Films with (100) faces screened for a target electron affinity

From a set of 12 films with (100) faces, a crystal with an electron affinity of 1.701 eV (tolerance 0.100 eV) is sought. The calculations are carried out with r2SCAN in VASP 6.6.1, for one candidate at a time. The structural parameters on which these values rest were obtained in an earlier relaxation with PBEsol. Earlier calculations provide the band gap for every candidate, as given in the following table.

```
candidate        crystal structure    film  band gap (eV)
ZrSiO4(100)                  I-4m2   5.6 Å           3.71
IrSbTe(100)                 Pca2_1  12.8 Å           0.32
Cd5SeS4(100)                  Imm2   8.3 Å           2.06
Te2Se(100)                      C2  10.8 Å           0.75
La2Si3N4O3(100)            P-42_1m   3.9 Å           3.17
HfO2(100)                   Pca2_1  10.4 Å           4.65
NaAlSi(100)                 P4/nmm   4.1 Å           0.60
AlGaInN3(100)                 C2/m  15.0 Å           0.23
Zn2GeSn2O8(100)               C2/m  15.6 Å           2.24
YScInN3(100)                  C2/m   9.8 Å           1.09
NaMgF3(100)                   Pnma  11.0 Å           6.81
ZnSiO3(100)                   C2/m  17.6 Å           1.99
```

For films with (100) faces, previous results show a tendency for the electron affinity to be smaller where the band gap is larger. This is used to guide the search. Zn2GeSn2O8(100) is taken as the starting candidate, and its electron affinity is found to be 5.317 eV. That is too high, so the next candidate has a larger band gap: NaMgF3(100), at 6.81 eV. It gives 1.717 eV. The deviation from the target is within the tolerance, which identifies this crystal as the one sought.